Which of 12 crystals of space group Cm that contain phosphorus has a band gap of 1.520 eV, within 0.060 eV? Candidates are calculated one by one with MS2 in GPAW. Structures were relaxed beforehand with PBE. Available beforehand: mean atomic mass for every candidate.

| candidate | mean atomic mass (u) |
|---|---|
| Al3Ga2SbP4 | 47 |
| AlGa3P4 | 45 |
| Ga4B3P7 | 38 |
| AlGa6As5P2 | 63 |
| In8SbAsP6 | 81 |
| AlGa2InP4 | 51 |
| Nb2SbPS2 | 67 |
| Ga5In3SbAsP6 | 67 |
| GaIn3P4 | 67 |
| AlGa3As2P2 | 56 |
| Ga4As3P | 67 |
| TaNbSbPS2 | 82 |

Earlier results for crystals of space group Cm that contain phosphorus show that a higher mean atomic mass mostly comes with a smaller band gap. This guides the choice of candidate.

GaIn3P4 is run first and gives 0.902 eV. Result too low. Next candidate AlGa3As2P2, mean atomic mass 56 u, lower than before. Result 1.523 eV. Match found after two runs: this is the crystal that was sought.